**On the choice of pressure that gives SrHfO3 (R3m) a desired lattice parameter a**

For SrHfO3 (R3m), the aim is to find the pressure at which the lattice parameter a comes to 5.71 Å within 0.01 Å. Calculations with PBEsol, carried out in Quantum ESPRESSO, settle the matter. The calculations, however, can be carried out only at the settings 0, 5, 10 and 20 GPa, and the answer must therefore be sought among these values.

The first run, at 0 GPa, gives 5.80 Å.

It is known that pressure usually shortens the lattice parameters. With the current value too high, this fixes the side on which the search must continue, and the run with 5 GPa returned 5.75 Å.

On a linear estimate based on the last two runs the target lies at roughly 9.0 GPa. Of the settings available, 10 GPa comes closest, and there the result is 5.71 Å.

This meets the target 5.71 Å within the tolerance, which concludes the search after three runs.